Finding the biaxial strain in the (001) plane at which LaRhGe3 (I4mm) reaches a target volume per atom

I looked for the biaxial strain in the (001) plane that brings the volume per atom of LaRhGe3 (I4mm) to 19.450 Å³, within 0.030 Å³, using PET-OMAD-S in UPET 0.3.1 and trying one setting after another. I should add that I can only run the calculations at -1, 0, +1 and +2 % and at nothing in between.

My starting point was 0 %, and the result there was 19.283 Å³.

The value so far was too low, and since stretching a crystal usually gives it more volume, the next setting had to lie on the side that corrects this. I chose +1 %, which gave 19.459 Å³.

Since this lies within the tolerance, the search was complete after two runs.